AlGa2SbAs2 (P3m1): adjusting thickness of a film with (11-20) faces to reach a given ionisation energy

We looked for the thickness of a film with (11-20) faces that brings the ionisation energy of AlGa2SbAs2 (P3m1) to 4.997 eV (tolerance 0.020 eV), calculating with PBE in GPAW 26.7.0. We can carry out calculations at 4.2, 6.3, 8.4 and 10.4 Å, and at no other settings.

The run at 4.2 Å comes out at 5.213 eV.

Starting from an extreme setting gave a value above the target. That leaves only the settings on one side, and 6.3 Å comes next, at 5.004 eV. That meets the tolerance, and the search finishes after two runs.